ScInN2 (C2/m): locating a target density as a function of share of In replaced by Al

For ScInN2 (C2/m), the share of In replaced by Al yielding a density of 5.73 g/cm³ to within 0.10 g/cm³ is sought. r2SCAN calculations with VASP are used for this purpose. Only the settings 0, 33.3, 66.7 and 100 % were accessible to the calculations.

At 100 %, a value of 4.16 g/cm³ is obtained.

The value from the first run at an extreme setting was found to be too low, which left settings on one side only. 66.7 % was taken next and gave 5.02 g/cm³.

A straight line through the last two runs reaches the target at about 39 %. The nearest available setting, 33.3 %, gives 5.80 g/cm³.

The target of 5.73 g/cm³ is thus met within the tolerance, and no further runs were required.